Among 14 crystals with the zinc-blende structure, which one reaches an elastic constant C11 of 190.7 GPa, within 9.0 GPa? Calculations with LDA in VASP go through them one at a time.

Here is the mean nearest-neighbour distance for each candidate, taken from earlier calculations.

```
candidate  mean nearest-neighbour distance (Å)
BeSe                                      2.21
AgBr                                      2.61
ZrC                                       2.17
CuI                                       2.54
GaN                                       1.93
HgS                                       2.53
ZnTe                                      2.60
CdS                                       2.50
AlSb                                      2.65
SiGe                                      2.38
ZnSe                                      2.42
MgO                                       1.96
GaAs                                      2.43
BAs                                       2.06
```

Previous results for crystals with the zinc-blende structure point to a simple pattern. Where the mean nearest-neighbour distance is larger, the elastic constant C11 is mostly lower, and the search follows that.

The search opens with GaAs, and the result is 117.4 GPa. Since the value falls short, we turn to BeSe, with a smaller mean nearest-neighbour distance of 2.21 Å. The result is 137.3 GPa. Below target. Next is BAs, chosen for its smaller mean nearest-neighbour distance (2.06 Å), and it gives 287.2 GPa. By a straight line through the two latest points, the target corresponds to a mean nearest-neighbour distance of about 2.16 Å. We pick ZrC, at 2.17 Å, and get 187.1 GPa. That is a match, which ends the search after four runs.